We have 8 crystals that contain aluminium. We want one whose mean nearest-neighbour distance is 2.56 Å, give or take 0.02 Å. Candidates are calculated one by one with PBE in SIESTA 5.4.2.

The mean atomic mass is already known for every candidate. It is listed below.

```
candidate	structure	mean atomic mass (u)
AlGaIn2Se6	R3	80
Al3AsPN	P3m1	33
AlP	WC type	29
La2CrAlO6	R-3	45
TaAlO4	I4_1/a	45
Al2Ga3Sb2As3	I-4m2	73
AlGa5Sb3P3	R3	69
TaAlAs	C2	94
```

Earlier work on crystals that contain aluminium helps here. In those crystals, the mean nearest-neighbour distance mostly rises as the mean atomic mass rises. So we pick candidates accordingly.

First up is TaAlAs, with a result of 2.65 Å. Too high. The next candidate should have a lower mean atomic mass. We take AlGaIn2Se6 (80 u), which gives 2.60 Å. Drawing a straight line through the last two results suggests a mean atomic mass of about 69 u. Next is AlGa5Sb3P3, which comes nearest with 69 u. It returns 2.49 Å. The last two results, joined by a straight line, point to a mean atomic mass of roughly 76 u. Next: Al2Ga3Sb2As3 (73 u), result 2.56 Å. This crystal meets the target of 2.56 Å. The search is complete.